The question is at which strain along [001] under uniaxial stress the uniaxial stress of Fe3CoNiPd (Amm2) equals −0.42 GPa, to within 0.06 GPa. It is answered by EAM calculations carried out in LAMMPS. Runs are available only at the following settings: -1.5, -0.75, +0.75 and +1.5 %.

At +0.75 %, the calculated value is 0.37 GPa. Because more stretching needs more tensile stress, and the value obtained so far is too high, the search moves to −1.5 %. This run gives −0.45 GPa. At −1.5 %, with −0.45 GPa, the condition is fulfilled, and the search ends after two runs. Interpolation between the runs gives exactly −0.42 GPa at about −1.418 %.